### Finding the share of S replaced by Te that gives PbS (rock salt) a chosen Debye temperature

In this example we search for a value of the share of S replaced by Te. At that value, the Debye temperature of PbS (rock salt) should be 163.5 K, give or take 2.0 K. We use PET-OMAD-S in UPET for every run. Keep in mind that only a few settings are available. They are 0, 25, 50, 75 and 100 %.

Let us start with 100 %. The result is 159.0 K. A result that is too low at the outermost setting leaves only one direction open. The subsequent run therefore used 75 %, for which the value was 170.1 K. The settings 75 % and 100 % are neighbours. The target of 163.5 K lies between their results. Neither result is within the tolerance, though. The closer one is 100 %, with 159.0 K. A straight line between the two results reaches the target at about 90 %.